## Choosing the pressure at which TiN (rock salt) attains a required mean nearest-neighbour distance

For TiN (rock salt), which pressure gives a mean nearest-neighbour distance of 2.1106 Å, within 0.0007 Å? We answer this with calculations in VASP, using PW91. The choice of settings is limited to 0, 1.5, 3, 4.5 and 6 GPa, and no further values can be calculated.

A first calculation at 0 GPa yields 2.1248 Å. The value so far is too high. Since pressure usually brings the atoms closer together, the next setting to try is 3 GPa, which gives 2.1173 Å.

A linear estimate from the last two runs puts the target at roughly 5.7 GPa. We therefore run at 6 GPa, the closest available setting, and obtain 2.1101 Å. That is close enough to the target to count, and the search ends here.